This search asks at which biaxial strain in the (10-10) plane the maximum zone-centre phonon frequency without LO shift of AlInCu2O4 (P-3m1) reaches 761.69 cm⁻¹, within 4.00 cm⁻¹. PET-OMAD-S+D3(BJ) calculations in UPET answer it. A run is possible at -2, -1, 0, +1 and +2 %, and at no setting in between or beyond.

Starting at -1 %, the calculation gives 782.85 cm⁻¹.

Too high, but one run leaves the direction unknown. We therefore run at +1 %, which yields 737.79 cm⁻¹.

A straight line through the last two runs reaches the target at about -0.1 %. The nearest available setting is 0 %, which gives 760.20 cm⁻¹.

This lies within the tolerance, so the search stops.